### Screening films that contain aluminium by maximum atomic spin moment

The task is to find, among 14 films that contain aluminium, the one with a maximum atomic spin moment of 1.52 μB within 0.10 μB. Calculations with r2SCAN in the unnamed code treat the candidates one by one.

Earlier calculations provide the mean nearest-neighbour distance of every candidate. The table shows these values.

| candidate | crystal structure | film | mean nearest-neighbour distance (Å) |
|---|---|---|---|
| Al4GaCo5(110) | P4/mmm | 4.0 Å | 2.462 |
| Ti2Al3(111) | – | 12 Å, Ti at the surface | 2.780 |
| Mn5Al3Co10Sn2(110) | – | 10 Å, Sn at the surface | 2.422 |
| Al5Fe3(110) | P4/mmm | 4.1 Å | 2.518 |
| TaAlCo2(110) | Heusler | 6.2 Å | 2.493 |
| AlGa2Fe4(001) | – | 10 Å, Ga at the surface | 2.472 |
| Al5CoRu4(110) | P4/mmm | 4.2 Å | 2.502 |
| AlIn2Fe4(001) | – | 10 Å, In at the surface | 2.536 |
| AlFe4Si2(001) | – | 10 Å, Si at the surface | 2.433 |
| MnAlCo2(110) | – | 10 Å, Al at the surface | 2.426 |
| Al3Fe4(001) | I4/mmm | 9.8 Å | 2.506 |
| MnAl2Ni(110) | P4/mmm | 7.9 Å | 2.468 |
| Al2Fe3Co5(110) | – | 10 Å, Al at the surface | 2.404 |
| TiAlAg2(110) | P4/mmm | 8.4 Å | 2.729 |

Earlier results for films that contain aluminium show that those with a larger mean nearest-neighbour distance mostly have a smaller maximum atomic spin moment. This guides the choice of candidates.

Al5CoRu4(110) comes first and gives 1.81 μB. The result exceeds the target. The search moves to a larger mean nearest-neighbour distance and takes AlIn2Fe4(001) (2.536 Å), which gives 2.71 μB. The result for AlIn2Fe4(001) moves away from the target, against the rule of thumb, so the mean nearest-neighbour distance does not settle the matter alone. Since the value lies above the target, the search picks TiAlAg2(110), whose mean nearest-neighbour distance of 2.729 Å is larger. It gives 1.51 μB. The search ends here, after three runs, with this crystal as the answer.